We look among 8 crystals that contain germanium for one with a refractive index of 2.20, within 0.02. The refractive index is calculated for one candidate at a time, with r2SCAN in the unnamed code. The table lists the band gap of each candidate, taken from earlier calculations.

| candidate | band gap (eV) |
|---|---|
| Si3Ge3N8 (Cc) | 3.88 |
| SiGeO4 (I4_1md) | 4.02 |
| Si2GeSn3N8 (Cm) | 1.60 |
| HfSi3Ge2N8 (Cc) | 3.54 |
| GeC (P6_3mc) | 2.43 |
| Si3Ge2SnN8 (Cc) | 3.30 |
| Li2GeF6 (P321) | 7.55 |
| Si3GeSn2N8 (Cc) | 2.47 |

For crystals that contain germanium, band gap and refractive index mostly move in opposite directions in earlier results. A larger band gap therefore suggests a lower refractive index.

A first calculation, for SiGeO4, gives 1.90.

Below the target, the search moves to a smaller band gap and takes Si3GeSn2N8 (2.47 eV). This gives 2.16.

By a straight line through the last two points, the target lies near a band gap of 2.23 eV. We take GeC, with 2.43 eV, and obtain 2.75.

The search ended without a match. The results so far and the search rule place the wanted band gap between 2.43 eV and 2.47 eV. No untried candidate falls in that range. The closest result was that of Si3GeSn2N8, at 2.16.